There are 10 crystals of three elements to choose from. We want one whose band gap is 2.22 eV, within 0.10 eV, and we calculate one candidate at a time with PBE in CP2K 2026.2. These results rest on structures relaxed with r2SCAN, which is another method than the one used here. Each candidate comes with a known mean atomic mass, as listed here.

```
candidate  structure  mean atomic mass (u)
TiSiO4          C2/m                  23.3
NaSbO3           R-3                  38.5
MgHg3Se4          Pm                 117.7
LuAlO3            Cm                  50.0
Cs2PtC2        P-3m1                  97.0
Li8ICl7        Fm-3m                  26.9
LuNbO4          Cmmm                  55.3
Sr4Nb2O9       P-3m1                  45.4
LuSc7Te          P-6                  68.6
TiTaSi2           Pm                  71.2
```

A trend from earlier results guides the choice. Among crystals of three elements, those whose mean atomic mass is higher mostly have a band gap that is smaller. First in line is TiSiO4. The calculated band gap is 2.52 eV. We are above the target, so the next crystal should have a higher mean atomic mass. Li8ICl7 fits, with 26.9 u, and gives 5.00 eV. This is a setback. Li8ICl7 lands further from the target, contrary to the rule of thumb, which shows that the mean atomic mass is not the only factor. We keep searching. We are above the target, so the next crystal should have a higher mean atomic mass. TiTaSi2 fits, with 71.2 u, and gives 0.00 eV. A straight line through the last two results puts the target at a mean atomic mass of about 51.5 u. Of the crystals left, LuAlO3 comes nearest, with 50.0 u. It gives 2.31 eV. This crystal meets the target of 2.22 eV. The search took four runs.